The aim is to find the strain along [001] under uniaxial stress at which Ta5Nb (P2/m) has a uniaxial stress of -1.342 GPa to within 0.200 GPa. Each run is a PET-MAD-S 1.6 calculation in UPET. Runs are restricted to -2.4, -1.2, +1.2 and +2.4 %, with no intermediate settings possible.

Starting from +2.4 % gives 2.011 GPa. Because more stretching needs more tensile stress, a value that is too high points to +1.2 % as the next setting. That run gives 0.937 GPa. By a linear estimate, the target lies at about -1.3 %. The next run uses -1.2 %, the nearest available, and gives -1.252 GPa. With the result this close to -1.342 GPa, within the tolerance, no further runs are needed. The search took three runs.